**A target maximum zone-centre phonon frequency without LO shift among crystals that contain aluminium**

Aim: among 15 crystals that contain aluminium, find one with a maximum zone-centre phonon frequency without LO shift of 358.09 cm⁻¹, within 20.00 cm⁻¹. Candidates are calculated one by one with MACE-MPA-0 in MACE 0.3.16. The table gives the known mean atomic mass for every candidate.

```
candidate	mean atomic mass (u)
Al2CoPt (P4/mmm)	77
LuYScAlO6 (R3)	43
TaAlO4 (Pbcn)	45
HfAl2PbO6 (Imm2)	54
ScTi2AlO6 (P4/mmm)	26
TiAlRh2 (P4/mmm)	70
Al2CuPt (P2_1)	78
YAl2InN4 (I-4m2)	39
AlNiCuRh (F-43m)	63
AlInC (half-Heusler)	51
TiAlNi2 (Heusler)	48
Zn3AlInPt3 (Amm2)	115
AlGaIn5N7 (R3m)	55
ZrAl2PbO6 (P4/mmm)	45
AlGa2As3 (P3m1)	65
```

Earlier results for crystals that contain aluminium show that a higher mean atomic mass mostly goes with a lower maximum zone-centre phonon frequency without LO shift, which guides the choice.

Starting with TaAlO4, the calculated maximum zone-centre phonon frequency without LO shift is 812.93 cm⁻¹. The result is too high. Next comes Al2CuPt, whose mean atomic mass is higher (78 u). It gives 346.02 cm⁻¹. This is the crystal that was wanted, and the search ends.